Calculations with PBE in ABINIT 10.8.3 were performed for one candidate at a time, to identify which of 12 crystals that contain cadmium has a formation energy of −0.71 eV/atom within 0.03 eV/atom.

For all candidates, the mean atomic mass is already known and is given in the following table.

| candidate | mean atomic mass (u) |
|---|---|
| Cd3SnSe4 (P4/mmm) | 96 |
| InCd (CsCl type) | 114 |
| MgCdSeS (R3m) | 62 |
| Mg3Cd3Se2S4 (P3m1) | 58 |
| HgCdTe2 (P3m1) | 142 |
| CdHgTeSe (Pmm2) | 130 |
| ZnCd3Se4 (Cm) | 90 |
| CdAu (NiAs type) | 155 |
| CdHgS2 (P3m1) | 94 |
| Mg3CdAg4 (Im-3m) | 77 |
| MgCdC2O6 (R-3) | 26 |
| MgZnCd6Se5S3 (Cm) | 78 |

The choice of candidates relied on earlier results for crystals that contain cadmium, in which the formation energy is mostly higher where the mean atomic mass is higher.

First, MgCdC2O6 was calculated. The result is −1.70 eV/atom. To raise the result, a candidate with a higher mean atomic mass was selected: Cd3SnSe4, with 96 u. It gives −0.47 eV/atom. From a straight line through the previous two results, the target corresponds to a mean atomic mass of about 82 u. MgZnCd6Se5S3, at 78 u, is nearest among those left. Its result is −0.72 eV/atom. This crystal is the one sought, and the search ends after three runs.